Runs with PET-OMat-S+D3(BJ) in UPET are used to pin down the biaxial strain in the (001) plane at which the density of BaCaTi2O6 (Fm-3m) equals 4.93 g/cm³, to within 0.02 g/cm³. Worth bearing in mind that runs are limited to -2.4, -1.2, 0, +1.2 and +2.4 %.

First run at 0 %: 5.01 g/cm³.

Current result too high. Physically, stretching a crystal usually lowers its density. That points towards +1.2 %, which returns 4.93 g/cm³.

That is within the tolerance of the target, so the search stops here after two runs.